**Finding the right mean nearest-neighbour distance among crystals of space group R3m**

The goal was to find, among 11 crystals of space group R3m, a crystal with a mean nearest-neighbour distance of 2.55 Å, give or take 0.03 Å. Candidates were calculated one by one with PBE in the unnamed plane-wave code.

The known mean atomic mass of the candidates is shown in the following table.

```
candidate   mean atomic mass (u)
LuScPt2Bi2                171.34
Al4P3N                     26.86
TiTaNb2C3                  64.38
MgRuBiP                    91.33
Ga4P3N                     48.23
HgSiSnO                    90.85
Si3Sn                      50.74
KAg3H2N2                   49.09
Ga7As6P                    69.18
Mg5Te2S3                   47.29
K3AgH2N2                   31.90
```

This rule held for crystals of space group R3m in earlier results: those with a higher mean atomic mass mostly had a larger mean nearest-neighbour distance. It shaped the order of the search.

The search began with KAg3H2N2, which gave 1.65 Å. That was too low, so the next candidate had a higher mean atomic mass: LuScPt2Bi2, with 171.34 u. It gave 2.83 Å. The value was too high, pointing to a lower mean atomic mass. The next candidate, MgRuBiP with 91.33 u, gave 2.56 Å. This crystal met the target, and the search ended there.